This section determines the biaxial strain in the (001) plane at which the mean nearest-neighbour distance of Al4Sb3P (P-43m) reaches 2.492 Å, within 0.001 Å, using PBEsol calculations in VASP 6.6.1. Runs can be carried out at -3, -2, -1 and 0 %, and at no other setting.

A first calculation at 0 % yields 2.518 Å. It is known that stretching a crystal usually moves its atoms apart. As the result so far is too high, the search moves to -2 %, where the value is 2.500 Å.

A straight line through the last two runs reaches the target at about -2.9 %. The nearest available setting is -3 %, which gives 2.492 Å. The target of 2.492 Å is thereby met within the tolerance, and the search ends after three runs.